Which thickness of a film with (11-20) faces brings the minimum direct gap of NaBiS2 (R-3m) to 2.04 eV within 0.04 eV? PBE runs in the unnamed plane-wave code decide it. Choice of setting is restricted to 4.1, 8.1, 12.2 and 16.3 Å.

Run 1, at 16.3 Å, gives 1.62 eV. Since the first run already sat at an end of the range and came out too low, the search can only move the other way. 8.1 Å gives 2.05 eV. The target of 2.04 eV is met within tolerance, so the search stops here.